# Finding the share of Si replaced by In that gives Si2GeSn (P3m1) a chosen density of states near the Fermi level

For Si2GeSn (P3m1), the density of states near the Fermi level should reach 0.162 states/eV per atom, give or take 0.002 states/eV per atom. The setting varied is the share of Si replaced by In, and each run uses LDA in CP2K 2026.2. Runs are available only at the following settings: 0, 5.56, 12.5 and 25 %.

A first run at 5.56 % yields 0.114 states/eV per atom.

The value is below the target, and a single run cannot tell the direction. A second run at 12.5 % gives 0.161 states/eV per atom.

That falls within the tolerance, which completes the search in two runs.